**Which biaxial strain in the (0001) plane yields the wanted density for ZnS (P6_3mc)**

Task: find the biaxial strain in the (0001) plane at which the density of ZnS (P6_3mc) reaches 3.96 g/cm³, within 0.01 g/cm³. Calculations with PBE in VASP answer this. Runs are possible only at -1.6, -0.8, 0, +0.8 and +1.6 %.

A first calculation at +1.6 % returns 3.92 g/cm³. The value so far is too low. Since stretching a crystal usually lowers its density, the next setting is +0.8 %. It gives 3.96 g/cm³. Here the search ends, since the result is within the tolerance.